**Target density among crystals of space group Pmm2 that contain oxygen**

Target: density of 9.1 g/cm³ (tolerance 0.2 g/cm³). Candidates: 11 crystals of space group Pmm2 that contain oxygen. Method: PBEsol, VASP 6.6.1, one candidate per run.

Each candidate is listed with its known mean atomic mass.

| candidate | mean atomic mass (u) |
|---|---|
| Mg2ZrSiO6 | 26.4 |
| RbTiSeO | 57.1 |
| Zr2HfSnO8 | 50.6 |
| ScTaSn2O6 | 55.9 |
| BaSn2PbO6 | 67.8 |
| CaZnSO | 38.4 |
| Zr3TiO8 | 37.5 |
| Zr2NbGeO8 | 39.7 |
| TiAlSb2O6 | 41.4 |
| KVTeO | 58.4 |
| TlMo2BiO6 | 70.1 |

The choice of the next candidate follows a trend seen in earlier results for crystals of space group Pmm2 that contain oxygen: a higher mean atomic mass mostly comes with a higher density.

First calculated: Zr2NbGeO8, with a density of 6.1 g/cm³. Since the value is below the target, KVTeO is chosen for its higher mean atomic mass (58.4 u). Result: 3.8 g/cm³. With KVTeO, the search moved away from the target, showing that mean atomic mass is not all that counts. Since the value is below the target, TlMo2BiO6 is chosen for its higher mean atomic mass (70.1 u). Result: 9.0 g/cm³. This is the crystal being searched for, and the search ends.